Results of the band gap search over crystals that contain zirconium

Which of the 12 crystals that contain zirconium has a band gap of 3.826 eV, give or take 0.100 eV? I checked one candidate at a time with PBEsol calculations in VASP.

I have listed the formation energy for every candidate below, as known from earlier calculations.

| candidate | formation energy (eV/atom) |
|---|---|
| CaZrMoO6 (P312) | -2.807 |
| Zr2W3N5 (I4/mmm) | -0.730 |
| Sr2ZrTiO6 (Fm-3m) | -3.314 |
| Zr4In2CN (P-3m1) | -1.016 |
| Zr2HfGeO8 (R-3m) | -2.927 |
| LiZrAlPd (F-43m) | -0.651 |
| ZrTiGe2O6 (R3m) | -2.411 |
| ZrVB2 (P4/mmm) | -0.261 |
| ZrSi2GeSe8 (I-4) | -0.393 |
| SrCaZr2O6 (I-42m) | -3.381 |
| BaZrAl2O6 (P2_1/m) | -2.939 |
| Zr2Ti2SiGe (Amm2) | -0.702 |

To choose, I relied on what earlier results show for crystals that contain zirconium: where the formation energy is higher, the band gap is mostly smaller. The first candidate was ZrVB2, and its band gap came out as 0.000 eV. Too low, so I picked SrCaZr2O6, whose formation energy of -3.381 eV/atom is lower. Its result was 3.772 eV. This one fits, and the search ended after two runs.